At which biaxial strain in the (0001) plane does V2SiC (R-3m) have a density of 5.20 g/cm³, within 0.01 g/cm³? This is determined with PBEsol calculations in Quantum ESPRESSO 7.5. Calculations can be set up at 0, +0.75, +1.5 and +2.25 % and at no other settings.

The search begins at +1.5 %, with a result of 5.16 g/cm³. Stretching a crystal usually lowers its density. As the value is too low, 0 % is the next setting to try. It gives 5.25 g/cm³. The last two runs, joined by a straight line, meet the target at roughly +0.83 %. The next run is at +0.75 %: 5.20 g/cm³. With this result inside the tolerance, the search ends. It took three runs.